Finding the pressure that gives Pb6SeS5 (C2/m) the wanted lattice parameter b

I want to know at which pressure the lattice parameter b of Pb6SeS5 (C2/m) comes to 5.708 Å, within 0.010 Å. To find out, I run PET-OMAD-S calculations in UPET. The settings at which I am able to carry out runs are 0, 2, 4 and 8 GPa.

The first run, at 4 GPa, gives 5.812 Å.

My result is too high at this point. Since pressure usually shortens the lattice parameters, the next setting should be 8 GPa. It gives 5.713 Å.

The result is close enough to the target, so I end the search after two runs.